Goal: a maximum zone-centre phonon frequency without LO shift of 307.4 cm⁻¹, to within 20.0 cm⁻¹. The candidates are 11 crystals of four elements. PET-OMat-S calculations in UPET are run for one at a time. The bulk modulus of every candidate is known from earlier calculations. Here they are.

| candidate | structure | bulk modulus (GPa) |
|---|---|---|
| YSc2AlN4 | C2/m | 183 |
| Zr2Ti5C3N4 | R3m | 249 |
| GaTlAsP | Pmm2 | 53 |
| Mn3CoNi2P3 | Amm2 | 161 |
| ZrHfTi2Cr8 | P3m1 | 182 |
| TaV2CrC4 | C2/m | 251 |
| AlGa2AsN2 | P3m1 | 106 |
| Ta2NbMoP4 | P3m1 | 195 |
| Hf3Ti2CrN6 | Pm | 238 |
| Ni3Pt3SiGe2 | Pm | 174 |
| TaCr2CN2 | P3m1 | 319 |

For crystals of four elements, earlier results help. When the bulk modulus is higher, the maximum zone-centre phonon frequency without LO shift is mostly higher as well. The choice follows this trend.

First up: AlGa2AsN2, with a maximum zone-centre phonon frequency without LO shift of 686.1 cm⁻¹. Too high. We move to a lower bulk modulus and pick GaTlAsP (53 GPa). The result is 293.5 cm⁻¹. That is close enough to 307.4 cm⁻¹. The search ends after two runs.